The aim is to find the strain along [0001] under uniaxial stress at which the Fermi velocity of WMo2 (CdI2 type) reaches 7.550 ×10⁵ m/s, within 0.010 ×10⁵ m/s. This is determined by calculations with PBEsol in CP2K 2026.2. Runs can be carried out at -1.5, 0, +1.5 and +3 % only.

At 0 %, the starting point, the calculation returns 7.707 ×10⁵ m/s. The target has been exceeded. A second point is needed to determine the direction, so a run at −1.5 % follows, giving 7.782 ×10⁵ m/s.

The straight line through the two latest results crosses the target at about +3.1 %. Accordingly, the next run is made at +3 %, the closest available setting. It gives 7.545 ×10⁵ m/s. This value agrees with the target of 7.550 ×10⁵ m/s within the tolerance, so no further run is required.

All runs discussed in this section are collected in the following table, ordered as they were made.

\begin{tabular}{lr}
\hline
strain (\%) & mean Fermi velocity (×10⁵ m/s) \\
\hline
0 & 7.707 \\
-1.5 & 7.782 \\
3 & 7.545 \\
\hline
\end{tabular}